Aim of this experiment: find the share of S replaced by Se that brings the density of states near the Fermi level of PbS2 (Fd-3m) to 0.41 states/eV per atom (tolerance 0.01 states/eV per atom). Method: rSCAN, as implemented in VASP 6.6.1. Structural relaxation was done beforehand, with r2SCAN. Keep in mind that calculations are possible at 37.5, 62.5, 75 and 100 % and at no other settings.

The first run, at 62.5 %, gives 0.51 states/eV per atom. The result lies above the target. Since one run gives no direction, we probe at 37.5 % and get 0.41 states/eV per atom. The result is within the tolerance, which completes the search. In total we made two runs.